Search over biaxial strain in the (001) plane for a set strain normal to the plane of GaInAsP (Cm)

The question is which biaxial strain in the (001) plane brings the strain normal to the plane of GaInAsP (Cm) to −2.36 %, within 0.20 %. Calculations with PET-OMat-S in UPET 0.3.1 answer it. Runs are possible only at -3, -1.5, +1.5 and +3 %.

At −1.5 %, the first result is 1.23 %.
So far the result is too high. Since a crystal that is stretched in a plane usually gets thinner across it, the next setting is +1.5 %. It gave −1.17 %.
The linear estimate from the last two runs is about +3.0 %. The closest setting on offer is +3 %. The result is −2.25 %.
This matches the target within the tolerance. The search ends here.